Using UPET 0.3.1 with PET-MAD-S 1.6+D3(BJ), we calculate the surface energy of one candidate at a time until one of the 11 films that contain indium comes within 0.04 J/m² of 1.04 J/m². The following table gives the mean nearest-neighbour distance for each candidate, as obtained in earlier calculations.

| candidate | crystal structure | film | mean nearest-neighbour distance (Å) |
|---|---|---|---|
| AlGaInAs3(11-20) | P3m1 | 10.4 Å | 2.465 |
| AlInP2(11-20) | R3m | 8.0 Å | 2.380 |
| InBSbP(11-20) | P3m1 | 7.9 Å | 2.151 |
| Al2GaInO6(10-10) | P-3m1 | 11.0 Å | 1.886 |
| InAlN2(11-20) | P3m1 | 6.6 Å | 1.896 |
| GaInSb2(11-20) | P3m1 | 11.1 Å | 2.682 |
| RbInBr4(010) | P2_1/c | 3.6 Å | 2.719 |
| Al2InBP4(11-20) | P3m1 | 9.4 Å | 2.210 |
| Ga2InSbAs2(11-20) | P3m1 | 6.4 Å | 2.518 |
| Al2In2AsN3(010) | Cm | 8.8 Å | 1.993 |
| Al2In2BAs5(010) | Cm | 6.0 Å | 2.326 |

The search is guided by a trend seen in earlier results for films that contain indium, where a larger mean nearest-neighbour distance mostly goes with a lower surface energy.

We begin with InBSbP(11-20), which gives 0.76 J/m².

To bring the result up, we pick a crystal with a smaller mean nearest-neighbour distance, namely Al2In2AsN3(010) at 1.993 Å. The calculation gives 1.07 J/m².

That is within the tolerance, so this crystal is the one we wanted.